This section searches for the biaxial strain in the (001) plane at which Hf2CoNi3Si4 (C222) has an in-plane stress of -3.590 GPa, within 0.400 GPa. The runs use SevenNet-0 in SevenNet 0.13.0. No values are stored for settings other than -1.5, -0.75, +0.75 and +1.5 %.

Starting at -0.75 % gives a value of -1.767 GPa. The value so far is too high. Since more stretching needs more tensile stress, the next run uses -1.5 %, which gives -3.495 GPa. Since this lies within the tolerance of the target, no further runs are needed.